Among 12 crystals that contain oxygen, I looked for one with a band gap of 1.395 eV, within 0.100 eV. I calculated the band gap with AM05 in SIESTA 5.4.2, one candidate at a time.

Earlier calculations give the formation energy for all candidates. I list them below.

```
candidate	structure	formation energy (eV/atom)
BaTiO3	R3m	-3.2639
Mg2Zn2SiSnO8	Imm2	-2.1456
Li2InRhO4	P-3m1	-1.3318
TiPbSO2	P4mm	-1.9040
Na3AgO2	R-3m	-0.8846
Mg3Zn5O8	Pm	-1.9578
BaCaRu2O6	Imm2	-1.8564
ZrTiPb2O6	P4/mmm	-2.4072
LuNbO4	P2/c	-3.2641
KNaTiO3	C2/c	-2.5338
Ca3ZnO4	Pm-3m	-2.6050
Mg2Zn5CdO8	Pm	-1.7486
```

The choice of candidates follows earlier results for crystals that contain oxygen: there, those whose formation energy is higher mostly have a band gap that is smaller.

1. I calculated KNaTiO3 first. The result was 3.676 eV.
2. To bring the value down, I turned to a crystal with a higher formation energy. That was Na3AgO2, at -0.8846 eV/atom, which gave 1.347 eV.

The value is close enough to 1.395 eV, so this crystal is the one I wanted, found after two runs.